For Li3Fe3PdO8 (R-3m), the biaxial strain in the (0001) plane yielding a volume per atom of 9.70 Å³ to within 0.02 Å³ is sought. PBEsol calculations with Quantum ESPRESSO 7.5 are used for this purpose. The accessible settings were limited to -1.6, -0.8, 0, +0.8 and +1.6 %, and no intermediate values were considered.

The first run, at 0 %, gives 9.79 Å³. Because stretching a crystal usually gives it more volume and the current value was too high, −0.8 % was chosen for the next run, giving 9.69 Å³. The tolerance is therefore satisfied, and the search was completed after two runs.